Finding the share of Hf replaced by Zr that gives HfWN2 (P-6) a chosen density

At which share of Hf replaced by Zr does the density of HfWN2 (P-6) reach 13.048 g/cm³, within 0.200 g/cm³? Calculations with r2SCAN in GPAW 26.7.0 answer this. Only a discrete set of settings can be examined here, namely 0, 33.3, 66.7 and 100 %.

We begin at 100 % and obtain 10.772 g/cm³. Because the opening run used a setting at the end of the range and fell short, every remaining candidate lies on a single side of it. We take 66.7 % next and obtain 11.867 g/cm³.

A straight line through the last two runs reaches the target at about 31 %. The nearest setting available is 33.3 %, which gives 12.948 g/cm³. This is close enough to the target, and no further run is needed.